The maximum zone-centre phonon frequency without LO shift of crystals of space group P-6m2: a targeted search

Which of 15 crystals of space group P-6m2 has a maximum zone-centre phonon frequency without LO shift of 299 cm⁻¹, within 20 cm⁻¹? We answer this by calculating one candidate at a time with PBEsol in VASP.

We begin from values obtained in earlier calculations. The bulk modulus of each candidate is shown below.

```
candidate   bulk modulus (GPa)
K3IBr2                      14
Ca2BrCl3                    27
LaScIn2O6                  132
SiSn                        62
Cs3BrCl2                    14
TiMo2CN2                   346
CaLiAs                      45
ScCu2IN2                   111
TaW2C3                     377
RbGe2AsBr2                  36
YNbSN2                     161
ZrVC2                      205
Sc2InCuO4                  134
ZrTiN2                     272
Na2Be3S4                    38
```

Earlier results for crystals of space group P-6m2 show that those with a higher bulk modulus mostly have a higher maximum zone-centre phonon frequency without LO shift. This guides the choice of the next candidate.

For TiMo2CN2, the first candidate, the maximum zone-centre phonon frequency without LO shift is 691 cm⁻¹.

We are above the target and go to a lower bulk modulus: the calculation for LaScIn2O6, with a bulk modulus of 132 GPa, yields 599 cm⁻¹.

Too high. The next candidate should have a lower bulk modulus, so we take K3IBr2, whose bulk modulus is 14 GPa. Result: 154 cm⁻¹.

A straight line through the last two results puts the target at a bulk modulus of about 52 GPa. Of the remaining candidates, CaLiAs (45 GPa) comes nearest. It gives 458 cm⁻¹.

From a linear estimate through the two most recent results, the target should lie at a bulk modulus of about 29 GPa. The next candidate is Ca2BrCl3, with 27 GPa, and it gives 294 cm⁻¹.

This crystal is therefore the one we were looking for, and the search ends after five runs.